**Selecting from crystals that contain nickel by density of states near the Fermi level**

The aim is to find, among 12 crystals that contain nickel, a crystal whose density of states near the Fermi level is within 0.020 states/eV per atom of 0.432 states/eV per atom. Each candidate is calculated in turn with rMS-RPBEl in VASP 6.6.1. Structural relaxation was carried out beforehand with PBEsol.

The known mean atomic mass of the candidates is as follows:

| candidate | structure | mean atomic mass (u) |
|---|---|---|
| Ni2Pd | CdI2 type | 74.60 |
| SrVNiAs2 | I-4m2 | 69.42 |
| SrMnNiAs2 | I-4m2 | 70.22 |
| SrTaNiAs2 | I-4m2 | 95.42 |
| SrTiNiAs2 | I-4m2 | 68.80 |
| MnAlNiRh | Pmmm | 60.88 |
| MnAlNiAu | Pmmm | 84.40 |
| FeCoNiPt | Pmmm | 92.14 |
| SrNiWAs2 | I-4m2 | 96.00 |
| Zr2TiNiSi4 | Pm | 50.17 |
| Co2NiRh | Pmm2 | 69.87 |
| MnAlNiIr | Pmmm | 83.21 |

For crystals that contain nickel, earlier results indicate that the density of states near the Fermi level is mostly higher where the mean atomic mass is higher. This guides the choice. SrNiWAs2 comes first and gives 0.741 states/eV per atom. Too high. The next candidate has a lower mean atomic mass: MnAlNiAu, at 84.40 u, gives 0.602 states/eV per atom. The straight line through the last two results reaches the target near a mean atomic mass of 70.21 u. The nearest candidate left is SrMnNiAs2 (70.22 u), with 0.465 states/eV per atom. A linear estimate from the last two results places the target at a mean atomic mass of about 66.80 u. The closest remaining candidate is SrTiNiAs2, at 68.80 u, which gives 0.191 states/eV per atom. Since the result is too low, we turn to a higher mean atomic mass and take Co2NiRh (69.87 u). It gives 0.737 states/eV per atom. A lower mean atomic mass should lower the result, so SrVNiAs2 (69.42 u) is calculated next, giving 0.421 states/eV per atom. This is the crystal sought, and the search ends.